Target: a lattice parameter a of 2.80 Å for MnNi (CsCl type), within 0.01 Å. Variable: pressure. Method: PBEsol in VASP. The available settings are limited to 0, 5, 10 and 15 GPa.

First run, at 0 GPa: 2.87 Å. Current result: too high. Because pressure usually shortens the lattice parameters, the search moves to 10 GPa. Result: 2.82 Å. The last two runs, joined by a straight line, put the target near 14.0 GPa. The run at 15 GPa, the closest setting available, gives 2.80 Å. This is within tolerance. The search ends.